Using SIESTA 5.4.2 with WC, we vary the biaxial strain in its plane for MgSnSeS (single layer) until its minimum direct gap comes to 1.61 eV, within 0.01 eV. We can run the calculation at 0, +0.75, +1.5 and +2.25 %, but not at any other setting.

Starting from 0 %, the calculation returns 1.69 eV.

Run one was made at the edge of the available settings. Its value was too high, which leaves settings on one side only. Setting +0.75 % comes next and gives 1.61 eV.

This meets the target: at +0.75 % the value is 1.61 eV, after two runs.